## Finding the biaxial strain in the (001) plane at which SrLi2Nb2O7 (I4/mmm) reaches a target volume per atom

To find the biaxial strain in the (001) plane that brings the volume per atom of SrLi2Nb2O7 (I4/mmm) to 11.76 Å³ (tolerance 0.01 Å³), we ran a series of PBEsol calculations in Quantum ESPRESSO. Only the settings -1, 0, +1 and +2 % are accessible in the present set of runs.

A first calculation at 0 % results in 11.69 Å³. At this stage the result was too low. It is known that stretching a crystal usually gives it more volume, so +1 % was chosen next, giving 11.76 Å³. This lies within the tolerance, and the search for 11.76 Å³ ended after two runs.